Calculations with PBEsol in the unnamed plane-wave code are performed on one candidate at a time to find which of 9 crystals of space group P2_1/c has a volume per atom of 11.4 Å³, within 0.1 Å³.

The table below lists the known mean atomic mass of each candidate.

```
candidate     mean atomic mass (u)
MgH8C2S2N2O4                    11
ZrO2                            41
FeRuS4                          48
CoP2                            40
TiO2                            27
GeSe2                           77
HfO2                            70
H3CF                             7
CuF2                            34
```

Among crystals of space group P2_1/c, a higher mean atomic mass has been found in earlier results to go mostly with a larger volume per atom, and the selection was guided accordingly. A value of 12.6 Å³ is found for the first candidate, CoP2. To lower the result, a crystal with a lower mean atomic mass is selected: TiO2 (27 u). Its calculation yields 9.5 Å³. A linear estimate from the two most recent results suggests a mean atomic mass of roughly 35 u. The closest candidate left is CuF2, at 34 u, which yields 11.4 Å³. This crystal meets the target within the tolerance and is thus the one being looked for.